On the biaxial strain in the (10-10) plane required for a chosen minimum direct gap in CdZnS2 (P3m1)

The aim is to find the biaxial strain in the (10-10) plane that brings the minimum direct gap of CdZnS2 (P3m1) to 1.24 eV with a tolerance of 0.02 eV. Calculations are carried out at the vdW-DF-C09 level in SIESTA 5.4.2. The search is restricted to the discrete settings 0, +1, +2 and +3 %.

A first run is performed at +2 % and gives 1.14 eV. The value so far is below the target. To establish the direction of change, a second run is made at +1 %, returning 1.24 eV. The target is reproduced within the tolerance, and the search terminates at this point.